# Finding the pressure that gives Sc2InN3 (P-3m1) a chosen mean nearest-neighbour distance

Which pressure gives Sc2InN3 (P-3m1) a mean nearest-neighbour distance of 2.2736 Å, within 0.0009 Å? We answer this with revPBE calculations in SIESTA. The answer has to come from a fixed set of settings, because runs are possible only at 0, 1.5, 3 and 4.5 GPa.

At 0 GPa, our first run yields 2.2861 Å.

So far the result is too high. We know that pressure usually brings the atoms closer together. This points us to 3 GPa, and the run there gives 2.2737 Å. We are now within the tolerance, so no further run is needed. The search takes two runs in total.